Calculations with LDA in VASP are used to find the biaxial strain in the (001) plane at which the mean nearest-neighbour distance of Hg7Te5SeS (Cm) equals 2.6972 Å to within 0.0010 Å. The search is confined to -0.75, 0, +0.75 and +1.5 %, since runs are possible at these settings only.

At 0 %, the first calculation yields 2.6836 Å. Status: the value is too low. It is known that stretching a crystal usually moves its atoms apart. Setting +0.75 % lies on the side this indicates, and its result is 2.6907 Å.

A straight line through the last two runs reaches the target at about +1.44 %. The nearest available setting, +1.5 %, gives 2.6979 Å. The search ends here, since the result is close enough to the target. Total: three runs.